### Searching crystals that contain vanadium for a chosen maximum zone-centre phonon frequency without LO shift

The task is to find, among 12 crystals that contain vanadium, a crystal whose maximum zone-centre phonon frequency without LO shift is 474.3 cm⁻¹, to within 10.0 cm⁻¹. Each candidate is calculated in turn with PET-OMAD-S in UPET 0.3.1.

Each candidate's volume per atom has been calculated before, and the values are summarised below.

| candidate | structure | volume per atom (Å³) |
|---|---|---|
| VW3N4 | P-6m2 | 9.70 |
| Ta3VC4 | Pmmm | 10.48 |
| ZrTaVSi6 | P2 | 14.34 |
| VAl3 | I4/mmm | 14.39 |
| ZrVSi2 | Pmmm | 15.04 |
| Ti3VSi8 | Pmm2 | 13.62 |
| ZrTi2VSi4 | Pmm2 | 14.97 |
| Zr2V2ReW | C2/m | 16.81 |
| TaVN2 | Pmm2 | 9.58 |
| TaV2MoC4 | C2/m | 9.69 |
| Nb3VC2N2 | R3m | 10.28 |
| K2TaVO6 | Fm-3m | 11.68 |

For crystals that contain vanadium, a larger volume per atom has mostly gone together with a lower maximum zone-centre phonon frequency without LO shift in earlier results. We use this to decide which candidate to try.

The search starts with Nb3VC2N2, which gives 655.5 cm⁻¹. This is above the target. A larger volume per atom should help. Ti3VSi8 has a volume per atom of 13.62 Å³, and its result is 469.5 cm⁻¹. With this result the search ends: this crystal is the one that was looked for.